# Finding a crystal with a chosen maximum atomic spin moment among crystals of space group P-3m1

Among 10 crystals of space group P-3m1, one with a maximum atomic spin moment of 4.1 μB (tolerance 0.1 μB) is sought. Candidates are calculated one after the other with PBE in VASP.

The following table lists the mean nearest-neighbour distance of each candidate, taken from earlier calculations.

```
candidate    mean nearest-neighbour distance (Å)
Ba3SrMn4O12                                 2.11
MgMnTe2                                     2.94
MnNi2O3                                     2.12
Fe5CoTe6                                    2.60
Fe2Si                                       2.38
Fe2Ni                                       2.45
ZnCu2SiO4                                   1.87
Mn2CdTe3                                    2.92
TiFeS2                                      2.43
MnFeTe2                                     2.67
```

Since earlier results for crystals of space group P-3m1 show that a larger mean nearest-neighbour distance mostly goes with a larger maximum atomic spin moment, the mean nearest-neighbour distance serves as a guide in this search.

We start with MgMnTe2, which gives 4.3 μB. That is above the target, so we choose Mn2CdTe3, whose mean nearest-neighbour distance of 2.92 Å is smaller. It gives 4.1 μB. The search is complete after two runs, with this crystal as the result.